Matching a set formation energy across crystals that contain niobium

Candidates are calculated one after another until one has a formation energy of -3.013 eV/atom, within 0.100 eV/atom. The pool holds 15 crystals that contain niobium. The method is LDA in SIESTA.

Earlier calculations provide the mean nearest-neighbour distance for all candidates. The table gives them.

| candidate | structure | mean nearest-neighbour distance (Å) |
|---|---|---|
| Ta2NbN3 | P-6m2 | 2.20 |
| Nb2CN | C2/m | 2.18 |
| NbPI | P3m1 | 2.60 |
| NbMo3 | R-3m | 2.73 |
| Ba2NbSnO6 | P4/mmm | 2.20 |
| Ta2NbMoC4 | Cmm2 | 2.21 |
| Nb2SbO7F | Amm2 | 1.95 |
| ZrNb2Pb3O9 | Pm | 2.14 |
| Ti2NbVSe8 | Pmmm | 2.47 |
| TaNbRu2 | P4/mmm | 2.68 |
| Sr2ZrNbO6 | P4/mmm | 2.18 |
| Ti2NbWO8 | Pm | 1.94 |
| NbCrC | P2/m | 2.00 |
| TaNbMo2S8 | P-6m2 | 2.42 |
| NaNb2AgO6 | R3 | 2.00 |

Earlier results for crystals that contain niobium show a trend. Those with a larger mean nearest-neighbour distance mostly have a higher formation energy. This guides the choice of candidate.

1. The first candidate is Nb2CN. Its formation energy comes out as -1.170 eV/atom.
2. This is above the target. The next candidate should have a smaller mean nearest-neighbour distance. The choice is Ti2NbWO8 (1.94 Å), which gives -3.094 eV/atom.

With this result the search is complete after two runs. This crystal is the answer.